### Screening crystals that contain titanium by elastic constant C11

Which of 11 crystals that contain titanium has an elastic constant C11 of 367.7 GPa, within 10.0 GPa? We calculate the elastic constant C11 one candidate at a time with PET-OMat-S in UPET 0.3.1.

For each candidate, the table gives the formation energy known from earlier calculations.

| candidate | structure | formation energy (eV/atom) |
|---|---|---|
| TiTa3Co8 | P3m1 | -0.25 |
| ZrTiWC2 | R3m | -0.60 |
| TiCo2W | P4/mmm | -0.12 |
| TiW2CN2 | P-6m2 | -0.81 |
| HfTiSnN3 | I4mm | -0.83 |
| TiNbAl2Co4 | R-3m | -0.52 |
| Ti2NbC2N | I4mm | -1.06 |
| Li2TiCoAs2 | P-4m2 | -0.66 |
| TiNb2CN2 | P-6m2 | -0.96 |
| ZrTi3MoN5 | R3m | -1.45 |
| NaTiIN | R3m | -0.73 |

To choose candidates, we use a trend from earlier results: among crystals that contain titanium, a higher formation energy mostly comes with a lower elastic constant C11. First we compute ZrTi3MoN5 and find an elastic constant C11 of 414.9 GPa. We need a higher formation energy and take Ti2NbC2N, with -1.06 eV/atom. It returns 490.8 GPa. With Ti2NbC2N, the value moves the wrong way, which shows that the formation energy is not the only factor. We keep searching. Since the value is too high, we choose TiW2CN2, with a higher formation energy of -0.81 eV/atom, and obtain 652.9 GPa. TiW2CN2 goes against the rule of thumb and moves away from the target. The formation energy alone does not decide, and we go on. Since the value is too high, we choose TiCo2W, with a higher formation energy of -0.12 eV/atom, and obtain 342.8 GPa. A straight line through the last two results places the target at a formation energy of about -0.18 eV/atom. Among the remaining candidates, TiTa3Co8 comes nearest, with -0.25 eV/atom, and gives 361.3 GPa. With this the target 367.7 GPa is reached, and this crystal is our answer. The search uses five runs.